The search concerned 10 films with (001) faces that contain germanium. A work function of 4.44 eV, with a tolerance of 0.01 eV, was to be found, and the candidates were calculated one at a time at the PBEsol level with GPAW. From earlier calculations, the following values of mean nearest-neighbour distance are available for the candidates.

```
candidate	crystal structure	film	mean nearest-neighbour distance (Å)
MnAlGe(001)	P4/nmm	11.7 Å	2.556
CoGe(001)	P2_13	9.2 Å	2.342
CoIrGe2(001)	P2_1	14.4 Å	2.396
Ru2SiGe(001)	P2_1	9.5 Å	2.398
Sr5Si8Ge2(001)	–	8 Å, Ge at the surface	2.652
TaGe2(001)	Fddd	11.1 Å	2.594
Pt2SiGe(001)	P2_1/c	11.0 Å	2.410
MoGe2(001)	I4/mmm	12.3 Å	2.657
Ta3SiGe5(001)	C2	13.4 Å	2.615
TaSiGe(001)	C2	20.0 Å	2.577
```

For films with (001) faces that contain germanium, it was found earlier that the work function is mostly smaller where the mean nearest-neighbour distance is larger. This trend is used in selecting candidates.

1. The calculations began with Ru2SiGe(001), whose work function came out as 4.63 eV.
2. Since the last result was too high, a candidate with a larger mean nearest-neighbour distance was taken. For Pt2SiGe(001) (2.410 Å), 4.93 eV was obtained.
3. For Pt2SiGe(001), the deviation from the target increased, in contradiction to the rule of thumb. Factors other than the mean nearest-neighbour distance must contribute, and further candidates were considered. Since the last result was too high, a candidate with a larger mean nearest-neighbour distance was taken. For TaSiGe(001) (2.577 Å), 4.46 eV was obtained.
4. A linear estimate from the last two results indicated a mean nearest-neighbour distance of about 2.584 Å. The nearest remaining candidate, TaGe2(001) (2.594 Å), yielded 4.50 eV.
5. The result for TaGe2(001) moved away from the target, contrary to the rule of thumb. The mean nearest-neighbour distance is therefore not the only factor, and the search was continued. A result above the target was obtained, so Ta3SiGe5(001) was selected, having a larger mean nearest-neighbour distance of 2.615 Å. The calculation gave 4.43 eV.

This crystal is therefore the one that was sought, and the search is ended.